The Young's modulus across crystals of three elements: a search for one value

The task: find, among 10 crystals of three elements, a crystal whose Young's modulus is 247 GPa, within 8 GPa. Each candidate gets its own AM05 calculation in SIESTA. We already know the mean nearest-neighbour distance of each candidate from previous calculations. The values are as follows.

| candidate | mean nearest-neighbour distance (Å) |
|---|---|
| ZnIn2O4 (spinel) | 2.08 |
| Ga2CdS4 (I-4) | 2.34 |
| LiAlGe (half-Heusler) | 2.59 |
| Mg2SeS (P-4m2) | 2.51 |
| YGaN2 (P-4m2) | 2.08 |
| FeRu2Sn (Heusler) | 2.67 |
| AlB3P4 (P-43m) | 2.06 |
| NaMgBi (P4/nmm) | 3.09 |
| K4I3Cl (Pm-3m) | 3.50 |
| CaCu2S2 (I4/mmm) | 2.50 |

Among crystals of three elements, a larger mean nearest-neighbour distance mostly goes with a lower Young's modulus, according to earlier results. This guides our next pick. First we calculate K4I3Cl, which gives a Young's modulus of 16 GPa. That is too low, so we turn to a crystal with a smaller mean nearest-neighbour distance: Ga2CdS4, with 2.34 Å. It gives 56 GPa. We need a higher value, so we choose AlB3P4, with a smaller mean nearest-neighbour distance of 2.06 Å. Its result is 245 GPa. The result lies within the tolerance of the target, which makes this the crystal we seek.